Which pressure gives Si7C5 (P3m1) a change in volume per atom of -3.8 %, to within 0.1 %? We find out by calculating with MEAM in LAMMPS. Here the calculations cover 1.5, 3, 4.5 and 6 GPa and no other settings.

At 4.5 GPa, our first calculation gives -2.9 %. We need a lower value but can't tell the direction from one run, so we check 3 GPa. It gives -2.0 %. We take a linear estimate through the last two runs: about 6.0 GPa. The nearest available setting, 6 GPa, gives -3.8 %. That is within the tolerance, so we stop here after three runs.